Crystals of three elements: identification of a crystal with a specified band gap

Which of 11 crystals of three elements has a band gap of 0.372 eV, within 0.090 eV? The band gap is calculated with PBEsol in PySCF 2.15.1, one candidate at a time. The calculations used structures previously relaxed with r2SCAN.

Known mean atomic masses of the candidates:

```
candidate	structure	mean atomic mass (u)
Cd2Pb3Se5	C2/m	124.13
GaB3N4	P-43m	19.77
Nb6InSn	Pm-3	98.87
Cd5Se4S	R3m	91.00
HfZnN2	P3m1	67.97
Hf4BN3	Pm-3m	95.85
HfRuSi	P-62m	102.55
InCu4Ag	F-43m	79.48
Hg2SeS	P3m1	128.05
CsAuBr3	I4/mmm	113.92
TiSiC2	P3m1	24.99
```

Previous results show that, for crystals of three elements, the mean atomic masses and band gaps mostly move in opposite directions: a higher mean atomic mass goes with a smaller band gap. The choice was made accordingly.

CsAuBr3 is calculated first: 0.559 eV. To bring the value down, Cd2Pb3Se5 is calculated (mean atomic mass 124.13 u, higher): 0.377 eV. With this result the search ends, since this crystal is the one being looked for.